Crystals that contain aluminium: search by formation energy

Among 8 crystals that contain aluminium, one with a formation energy of -3.057 eV/atom (tolerance 0.100 eV/atom) is wanted. Candidates are calculated singly with revPBE in GPAW 26.7.0.

The mean atomic mass is available for each candidate beforehand:

```
candidate  structure  mean atomic mass (u)
Al2GaInO6         R3                  33.5
ZrZn2Al       P4/mmm                  62.2
ScAlO3           R3c                  24.0
AlPtMo6         Pm-3                  99.7
Al3GaSb4       P-43m                  79.7
LaYAl2O6         R32                  37.8
InAlSb2        P-4m2                  96.3
Al2Ni      CdI2 type                  37.6
```

The choice of candidate follows a trend seen in earlier results for crystals that contain aluminium: a higher mean atomic mass mostly comes with a higher formation energy. Starting with Al2Ni, we obtain a formation energy of -0.305 eV/atom. Above the target, so the search turns to a lower mean atomic mass. ScAlO3, at 24.0 u, yields -3.028 eV/atom. This crystal meets the target of -3.057 eV/atom within tolerance, so the search stops.